The aim was to find the pressure that brings the lattice parameter c of CuAg2Sn (P3m1) to 8.7242 Å, within a tolerance of 0.0200 Å, on the basis of PBEsol calculations carried out in VASP. Runs can be carried out only at 0, 5, 10 and 20 GPa, with no intermediate settings.

We began at 0 GPa, which yields 8.8108 Å.
So far the value is too high. It is known that pressure usually shortens the lattice parameters, and the search therefore continues with 10 GPa, for which we obtain 8.6315 Å.
The linear estimate based on the last two runs is about 4.8 GPa, and the closest setting that can be used, 5 GPa, gives 8.7128 Å.
This agrees with the target of 8.7242 Å within the tolerance, and the search therefore ends here.